# Matching a chosen electron affinity within a set of films with (100) faces that contain hydrogen

We want to find, among 8 films with (100) faces that contain hydrogen, one with an electron affinity of 3.160 eV give or take 0.100 eV. Each candidate is calculated in turn using GPAW with PBE. Here is the band gap for each candidate, as found in earlier calculations.

| candidate | crystal structure | film | band gap (eV) |
|---|---|---|---|
| Mg2HF3(100) | – | 9 Å, H at the surface | 4.44 |
| SrCaH4(100) | Pmn2_1 | 9.3 Å | 3.19 |
| Na3HF2(100) | C2/m | 15.1 Å | 3.53 |
| CaMgH4(100) | P2_1/m | 11.5 Å | 2.62 |
| Mg2Zn2HF7(100) | – | 13 Å, H at the surface | 2.27 |
| BaHCl(100) | P4/nmm | 6.6 Å | 3.23 |
| InHO2(100) | Pmn2_1 | 11.7 Å | 1.49 |
| AlCuH4(100) | Cmmm | 5.9 Å | 0.63 |

Previous results for films with (100) faces that contain hydrogen show electron affinity mostly decreasing as band gap increases, so the candidates are chosen with that in mind.

Our first calculation is for InHO2(100), with a result of 4.857 eV. Above target. Going to a larger band gap, we calculate CaMgH4(100) (2.62 eV) and get 3.190 eV. This is the crystal we were looking for, and the search ends here.